Search over biaxial strain in the (10-10) plane for a target mean nearest-neighbour distance in Al2SbAs (P3m1)

Using CP2K 2026.2 with LDA, we look for the biaxial strain in the (10-10) plane at which the mean nearest-neighbour distance of Al2SbAs (P3m1) comes to 2.482 Å, to within 0.002 Å. Runs are possible only at -3.6, -2.4, -1.2 and 0 %.

A first calculation at −2.4 % returns 2.465 Å.

The value so far is too low. Since stretching a crystal usually moves its atoms apart, the next run moves to −1.2 %, which gives 2.481 Å. The target of 2.482 Å is met within the tolerance, and the search is complete after two runs.